Find, among 12 crystals of space group I4mm, one with a basal-plane product of resistivity and mean free path of 10.9 ×10⁻¹⁶ Ω m² within 0.6 ×10⁻¹⁶ Ω m². Each candidate is calculated in turn with PBEsol in VASP.

Below, volume per atom for each candidate, taken from earlier calculations.

```
candidate   volume per atom (Å³)
AlNiPt                     12.80
NiCuSn                     14.21
NiCu2AuSn2                 16.10
CdRhGe3                    18.18
NiRhRu                     12.50
SrMg2InSn                  27.27
HfTaNbSi3                  17.20
NiCuRu                     11.82
Cu2AgAuSn2                 17.79
Hf2NbCN2                   11.33
LaRhGe3                    19.39
SrMg2AlIn                  26.21
```

Earlier results for crystals of space group I4mm show volume per atom and basal-plane product of resistivity and mean free path mostly rising together: a larger volume per atom, a larger basal-plane product of resistivity and mean free path. The next candidate is chosen accordingly. Calculating SrMg2InSn first yields a basal-plane product of resistivity and mean free path of 19.9 ×10⁻¹⁶ Ω m². Since the value is too high, Cu2AgAuSn2 follows, its volume per atom being smaller at 17.79 Å³. It yields 9.4 ×10⁻¹⁶ Ω m². Linear estimate from the last two results: a volume per atom of about 19.14 Å³. The closest remaining candidate is LaRhGe3, at 19.39 Å³. It gives 20.1 ×10⁻¹⁶ Ω m². A linear estimate places the target at about 18.01 Å³ in volume per atom. Of the remaining crystals, CdRhGe3 (18.18 Å³) is nearest. Result: 10.7 ×10⁻¹⁶ Ω m². This crystal meets the tolerance and ends the search.